Using PET-OMat-S in UPET, I calculated the longitudinal speed of sound for one candidate at a time, to find which of 9 crystals of space group P4/nmm reaches 3.66 km/s within 0.05 km/s.

The table below lists the mean nearest-neighbour distance of each candidate, as known from earlier calculations.

```
candidate  mean nearest-neighbour distance (Å)
CoAg                                    2.5654
KMgAs                                   2.9908
NaMgSb                                  3.0078
ZrAg                                    2.9228
ThBiTe                                  3.2610
TaSeN                                   2.3769
SrAg2As2                                2.7919
NaMnAs                                  2.6331
CaFeSbF                                 2.4733
```

Among crystals of space group P4/nmm, a larger mean nearest-neighbour distance has mostly gone together with a lower longitudinal speed of sound in earlier results, and this guided the search.

I began with ThBiTe, whose longitudinal speed of sound came out as 3.20 km/s. To bring the value up, the next crystal needed a smaller mean nearest-neighbour distance. I took NaMgSb, with 3.0078 Å, and the result was 3.69 km/s. This is the crystal I was looking for, so the search ends here.